Selection of crystals of space group P1 that contain sulfur by density

Which of 10 crystals of space group P1 that contain sulfur has a density of 5.0 g/cm³, to within 0.1 g/cm³? To answer this, the density is calculated for individual candidates in turn, using PBE in VASP 6.6.1. The mean atomic masses of the candidates are known beforehand and are tabulated below.

```
candidate      mean atomic mass (u)
ScAgTeS                       78.12
Cd2Pb2Te2SeS                 125.68
Zr3HfS8                       59.05
ZrVTeS7                       49.42
Ge2Se3S                       69.04
Zn4TeSeS2                     66.53
BaSrLi2B6S12                  31.29
Al2CuAgSe2S2                  55.93
In4TeSeS4                     79.41
Mg5ZnHg2Se4S4                 64.51
```

The selection relies on a trend seen in earlier results for crystals of space group P1 that contain sulfur: those with a higher mean atomic mass mostly have a higher density.

1. A first calculation, for Cd2Pb2Te2SeS, gives 6.8 g/cm³.
2. Since the result exceeds the target, the next candidate should have a lower mean atomic mass. This is In4TeSeS4 (79.41 u), which gives 5.2 g/cm³.
3. A straight line through the last two results puts the target at a mean atomic mass of about 73.63 u. Of the remaining candidates, ScAgTeS comes nearest (78.12 u), and it gives 4.5 g/cm³.

Outcome: the target of 5.0 g/cm³ was not reached. Taken together with the guiding rule, the results so far place the wanted mean atomic mass between 78.12 u and 79.41 u. No candidate not yet tried has a value in that interval, and the search has accordingly been stopped. The closest value obtained was 5.2 g/cm³, for In4TeSeS4.